The question is at which pressure the band gap of CuBiI2Br2 (P2/m) reaches 0.52 eV, within 0.01 eV. I approached it with PBE+D3(BJ) calculations in VASP. No settings other than 0, 1.5, 3, 4.5 and 6 GPa can be used for the runs.

At 0 GPa, the calculation gives 0.35 eV. An extreme setting was used first, and the value it produced is too low. The remaining options are all on one side, so the next run is at 3 GPa, with the result 0.45 eV.

Drawing a straight line through the two most recent points puts the target near 5.1 GPa, so the next run is at 4.5 GPa, the closest setting available, and it yields 0.49 eV. A straight line through the last two runs reaches the target at about 5.6 GPa. The nearest available setting is 6 GPa, which gave 0.52 eV. At 6 GPa, the result of 0.52 eV meets the target of 0.52 eV. This took four runs.